### Which thickness of a film with (110) faces gives the target minimum direct gap in CdTe (zinc blende)

For CdTe (zinc blende), the minimum direct gap is to be brought to 1.98 eV within 0.04 eV by choosing the thickness of a film with (110) faces. Runs use PBE in VASP 6.6.1. Crystal structures were relaxed with PBEsol before these calculations. No setting other than 4.6, 9.2, 13.8 and 18.4 Å can be run.

The first run, at 18.4 Å, gives 1.17 eV. The first run used the setting at one end of the range, and its value was too low. Only settings on one side remain, so 9.2 Å is next. It gives 1.50 eV. The last step went the right way but not far enough. Next is 4.6 Å, which gives 2.00 eV. This lies close enough to the target of 1.98 eV, and the search stops after three runs.